### In-plane stress of MoSi2 (I4/mmm) as a function of biaxial strain in the (110) plane

We search for the biaxial strain in the (110) plane that brings the in-plane stress of MoSi2 (I4/mmm) to −8.671 GPa within 0.800 GPa, using PBE in VASP. The available runs cover -1.5, -0.75, +0.75 and +1.5 % and no settings in between.

Starting at +1.5 %, the result is 7.225 GPa. The current result is too high, and more stretching needs more tensile stress. The search therefore tries +0.75 % next and obtains 3.779 GPa. A linear estimate from the last two results points to roughly −1.96 %, so the next run goes to −1.5 %, the closest available setting, and returns −8.611 GPa. This lies within the tolerance around the target of −8.671 GPa, so the search stops after three runs.